### Control of volume per atom in AlP (wurtzite) by pressure

At which pressure does the volume per atom of AlP (wurtzite) come to 19.775 Å³, within 0.080 Å³? Calculations with PET-OMAD-S, performed in UPET, are used to answer this. Only the following settings can be evaluated: 0, 2, 4 and 8 GPa.

The first run, at 4 GPa, gives 19.590 Å³.

With the result too low, the next setting is chosen on the side indicated by physics: pressure lowers the volume per atom. The run at 2 GPa returns 20.006 Å³. Although the results for 2 GPa and 4 GPa enclose the target of 19.775 Å³, neither lies within the tolerance, and no setting between them is available. The closest result is 19.590 Å³, obtained with 4 GPa. A linear estimate puts the required setting at about 3.1 GPa.